Calculations with HSE06@PBE, run in GPAW, were used to find the pressure that brings the band gap of YAlN2 (P3m1) to 2.999 eV, allowing a deviation of 0.005 eV. Before these calculations, each structure was relaxed with PBEsol. Calculations for this entry are available only at 0, 1.5, 3 and 6 GPa.

The opening run is made at 0 GPa and comes out at 2.894 eV. The opening run sat at the end of the available range and fell short of the target. Only one direction is left to try, so 1.5 GPa follows, with a result of 2.924 eV. A linear estimate from the last two results puts the target near 5.3 GPa, so the next run is at 6 GPa, the closest setting available, and gives 2.999 eV. This meets the target of 2.999 eV within the tolerance, and the search is complete.